It is asked which of 15 crystals that contain magnesium has a maximum zone-centre phonon frequency without LO shift of 693 cm⁻¹, within 20 cm⁻¹. The maximum zone-centre phonon frequency without LO shift is calculated with MACE-MPA-0 in MACE 0.3.16 for one candidate at a time.

The volume per atom of each candidate is known from earlier calculations and is listed in the table below.

| candidate | structure | volume per atom (Å³) |
|---|---|---|
| MgIn2SnO6 | P-6m2 | 13.15 |
| Mg6Te2SeS3 | Pmm2 | 27.49 |
| NaMg | Pmmn | 28.00 |
| Mg3CdTe3Se | Pmm2 | 33.11 |
| Mg3ZnGe2O8 | R-3m | 10.61 |
| Ca2MgTe3 | Cc | 41.28 |
| Mg3GaAu3Sb | R3m | 20.89 |
| LaMgScO4 | Aem2 | 13.12 |
| MgCdSn2O6 | Pmn2_1 | 11.93 |
| MgPbS2 | P3m1 | 29.09 |
| LaMg2Ge2 | P-3m1 | 25.44 |
| MgCr4O8 | F-43m | 11.24 |
| MgTiB2O6 | R-3 | 9.44 |
| Mg2GaIn3O8 | R-3m | 12.57 |
| Mg3ZnSi2O8 | R-3m | 9.86 |

In earlier results for crystals that contain magnesium, the maximum zone-centre phonon frequency without LO shift mostly falls as the volume per atom rises, a larger volume per atom going with a lower maximum zone-centre phonon frequency without LO shift. This trend guides the selection. For the first candidate, Mg3GaAu3Sb, the calculation gives 280 cm⁻¹. A crystal with a smaller volume per atom is needed because the last value is too low. The choice falls on Mg3ZnSi2O8 (volume per atom 9.86 Å³), which gives 774 cm⁻¹. A linear estimate from the last two results puts the target at a volume per atom of about 11.67 Å³. The closest remaining candidate is MgCdSn2O6 (11.93 Å³), for which 694 cm⁻¹ is obtained. With this, the crystal that was sought has been found.